At which biaxial strain in the (110) plane does the density of BaZrO3 (cubic perovskite) reach 6.298 g/cm³, to within 0.010 g/cm³? Calculations with rigid-ion Morse in LAMMPS can answer that. The calculations can only be run at a fixed set of settings: -1, 0, +1 and +2 %.

To begin with, a calculation at 0 % yields 6.215 g/cm³. It is well established that stretching a crystal usually lowers its density. Given that the current value is too low, −1 % is the natural next choice, and it yields 6.294 g/cm³. That is within the tolerance, so the search ends after two runs.